The question is at which share of Nb replaced by W the lattice parameter c of NbVC (P3m1) reaches 4.6434 Å, within 0.0100 Å. This is answered by calculations with vdW-DF-cx in VASP. Runs can only be performed at the following settings: 0, 33.3, 66.7 and 100 %.

A first calculation was made at 33.3 %, giving 4.6648 Å. This is too high, and from one run the direction to go is not known, so a second run is made at 0 %. It gives 4.7352 Å.

The change was in the wrong direction, so the next run was made on the other side, at 100 %. This gives 4.5497 Å. The results at 33.3 % and 100 % bracket the target. A run at 66.7 %, between the two, yields 4.6043 Å. The closest result is 4.6648 Å, obtained with 33.3 %, and it is still outside the tolerance. The target of 4.6434 Å lies between the results for 33.3 % and 66.7 %, which are neighbouring settings, so no further setting can be tried. Linear interpolation gives about 45 % as the point where the target would be reached.

For reference, the complete set of runs is given below, in the order in which they were performed.

| share replaced (%) | c (Å) |
|---|---|
| 33.3 | 4.6648 |
| 0 | 4.7352 |
| 100 | 4.5497 |
| 66.7 | 4.6043 |